The runs below search 13 crystals that contain tantalum for one with an effective hole mass of 2.3 mₑ, within 0.1 mₑ. Candidates are taken in turn, and each is calculated with PBEsol in Quantum ESPRESSO.

Earlier calculations give the band gap of each candidate, and these values are listed in the following table.

\begin{tabular}{lrr}
\hline
candidate & structure & band gap (eV) \\
\hline
TaNbO5 & Pmn2\_1 & 2.084 \\
SrLi2TaNbO7 & P4/nmm & 1.599 \\
LiTa2AgO6 & R32 & 1.964 \\
LiTaSe2 & P6\_3/mmc & 0.627 \\
TaNbAl2Pb4O12 & I4/mmm & 1.119 \\
NaLiTa2Ge2O10 & C2 & 3.423 \\
TaVO5 & Pmn2\_1 & 1.662 \\
TaRuP & half-Heusler & 0.494 \\
LiTaO2 & P6\_3/mmc & 1.912 \\
YTaSiGeO8 & I-4m2 & 3.541 \\
Ta2PbBi2O9 & I4/mmm & 1.911 \\
Li2TaNbO6 & Amm2 & 3.411 \\
TaAlPt & half-Heusler & 0.568 \\
\hline
\end{tabular}

The choice of candidates followed a trend seen in earlier results for crystals that contain tantalum, where a larger band gap mostly comes with a larger effective hole mass.

1. The first candidate is TaRuP, which gives 0.6 mₑ.
2. That result is too low, so the next candidate is a crystal with a larger band gap: Ta2PbBi2O9, whose band gap is 1.911 eV. It gives 0.8 mₑ.
3. The value falls short, so Li2TaNbO6 is calculated next, as its band gap of 3.411 eV is larger. This gives 3.2 mₑ.
4. Being above the target, this calls for a smaller band gap. The next candidate is therefore LiTa2AgO6, whose band gap of 1.964 eV leads to 1.9 mₑ.
5. According to a linear estimate based on the last two results, a band gap of about 2.409 eV should meet the target. Of the remaining candidates, TaNbO5 lies closest at 2.084 eV, and the calculation returns 2.2 mₑ.

This crystal is therefore the one the search was looking for, found after five runs.